The aim is to find the shear strain between [1-100] and [0001] at which Nb4CS2N (P-3m1) has a mean nearest-neighbour distance of 2.2915 Å, to within 0.0010 Å. Calculations were carried out with PBE in CP2K. The available settings are limited to 0, +1.2, +2.4 and +3.6 %.

Starting at 0 %, the calculation returns 2.3050 Å.
The value from the first run, taken at an end of the range, was too high. Since the search cannot go further in that direction, it proceeds to +1.2 %, where the value is 2.2996 Å.
Continuing beyond the last setting to +2.4 % gives 2.2916 Å, as the previous step had not gone far enough.
This result is close enough to the target, within the stated tolerance, and the search ends at this point.